Which of the 12 arsenic-doped crystals reaches a maximum gap near the Fermi level of 0.60 eV, within 0.02 eV, follows from calculations with PBE+D3(BJ) in GPAW 26.7.0, run for one candidate at a time. Earlier calculations provide the change in volume per atom of every candidate. The table shows these values.

```
candidate,crystal structure,defect,change in volume (%)
W3MoSe4S4,P-6m2,"As-doped, cell of 36 atoms",-0.532
WSe2,P6_3/mmc,"As-doped, cell of 24 atoms",-0.881
W3MoTe4Se4,Pmm2,"As-doped, cell of 24 atoms",-2.221
WMoTe2Se2,P3m1,"As-doped, cell of 24 atoms",-1.878
WTeS,P-3m1,"As-doped, −2.25% biaxial strain in the (0001) plane, cell of 24 atoms",-1.506
GaInSeS,R3m,"As-doped, cell of 28 atoms",-0.785
Ga2TeSe,R3m,"As-doped, −1% biaxial strain in the (0001) plane, cell of 28 atoms",-1.764
Mo2TeS3,P3m1,"As-doped, cell of 24 atoms",-1.796
WTeSe,P6_3mc,"As-doped, cell of 24 atoms",-1.669
ZrHfS4,P-3m1,"As-doped, +1.5% biaxial strain in the (0001) plane, cell of 24 atoms",-0.774
Ga2CS,R3m,"As-doped, cell of 28 atoms",0.799
Sn2SeS3,P3m1,"As-doped, cell of 24 atoms",-1.979
```

Among arsenic-doped crystals, a larger change in volume per atom mostly goes with a larger maximum gap near the Fermi level, according to earlier results. The search uses this to choose candidates. The first candidate is As-doped WTeS. Its maximum gap near the Fermi level is 0.23 eV. The value is too low, so As-doped W3MoSe4S4, with a larger change in volume per atom of -0.532 %, comes next and gives 0.60 eV. This crystal is the one the search looks for, so the search stops here.